Here I determine the strain along [11-20] under uniaxial stress at which NbSiC2 (P6_3mc) reaches a volume per atom of 12.334 Å³, within 0.008 Å³, by calculation with PBE in VASP 6.6.1. The settings available to me are -2.4, -1.6, -0.8 and 0 %, and nothing in between.

Starting at −0.8 %, I get 12.382 Å³. The result is too high. I know that stretching a crystal usually gives it more volume, so the next setting is −2.4 %. It gives 12.275 Å³. A straight line through the last two runs reaches the target at about −1.52 %. The nearest available setting is −1.6 %, which gives 12.329 Å³. With this I have met the target of 12.334 Å³ after three runs.